For YCo5 (P6/mmm), the strain along [11-20] under uniaxial stress giving a uniaxial stress of 1.51 GPa, with a tolerance of 0.30 GPa, was searched for. The calculations were carried out at the PBEsol level using VASP. No runs can be carried out except at -2, -1, +1 and +2 %.

A first calculation was made at -2 %, yielding -3.17 GPa. A value that is too low has been obtained up to this point. Since more stretching needs more tensile stress, the setting +1 % is selected next, and the result is 1.43 GPa. This lies within the tolerance, and the search is ended.